## The minimum direct gap of V2MoO8 (Cmm2) as a function of strain along [100] under uniaxial stress

The task is to find the strain along [100] under uniaxial stress at which V2MoO8 (Cmm2) has a minimum direct gap of 1.208 eV, to within 0.007 eV. The calculations use PBEsol in Quantum ESPRESSO 7.5. The calculations can be set up for the following settings and no others: -1, 0, +1 and +2 %.

A first run at -1 % returns 1.307 eV.
The first result, taken at an end of the range, was too high. This leaves only one direction open. Running with +1 % gives 1.210 eV.
The result lies within the tolerance, and the target of 1.208 eV is met after two runs.